This part of the report searches for the share of Br replaced by I that gives Ca4SiBr4 (P-43m) a formation energy of −1.481 eV/atom, within 0.030 eV/atom, based on calculations with LDA in SIESTA. Only the settings 0, 25, 50, 75 and 100 % were available for the runs.

At 100 %, the first calculation gives −1.187 eV/atom. Run one used an end setting and came out too high. That leaves settings on one side only. Next is 75 %, which gives −1.284 eV/atom.

A straight line through the last two runs reaches the target at about 24 %, so the next run was made at the nearest available setting, 25 %, which gives −1.415 eV/atom. Since the last change moved the value the right way but not far enough, I went further to 0 %, where the result is −1.542 eV/atom. Neither 0 % nor 25 % meets the tolerance, although the target of −1.481 eV/atom lies between their results and the two settings are neighbours. The closest result is −1.542 eV/atom, from 0 %. Drawing a straight line between both results gives about 12 % for the target.